Using PBE in CP2K 2026.2, we calculate the effective electron mass of 14 crystals that contain magnesium one at a time until we find one that reaches 0.48 mₑ within 0.06 mₑ. The table below gives the band gap of every candidate, taken from earlier calculations.

| candidate | band gap (eV) |
|---|---|
| MgZnGe2O6 (Cm) | 1.69 |
| MgZnSi2O6 (R3) | 4.17 |
| Rb3NaMg4F12 (Im-3m) | 6.63 |
| MgV2O6 (Amm2) | 1.86 |
| MgH4BrClO2 (Cm) | 4.27 |
| Mg6CdS7 (R-3m) | 1.88 |
| MgCd2WO6 (I4/m) | 1.71 |
| CaMgC2O6 (R-3) | 4.96 |
| MgSn2Pb2Te2Se3 (Cm) | 0.40 |
| MgZnSi2P4 (P2_1) | 1.56 |
| Li2MgTa2O7 (I4/mmm) | 2.22 |
| Mg4HfN4 (P-43m) | 2.09 |
| Li2MgSiS4 (Pmn2_1) | 3.29 |
| MgZn2CdSe4 (Pm) | 1.08 |

Our choice is guided by earlier results for crystals that contain magnesium, in which a larger band gap mostly went along with a larger effective electron mass.

For the first candidate, MgCd2WO6, the effective electron mass comes to 0.32 mₑ. Since the value is too low, the search turns to a larger band gap, choosing Li2MgTa2O7 (2.22 eV). It gives 0.47 mₑ. This crystal thus meets the target of 0.48 mₑ within the tolerance, and the search is complete after two runs.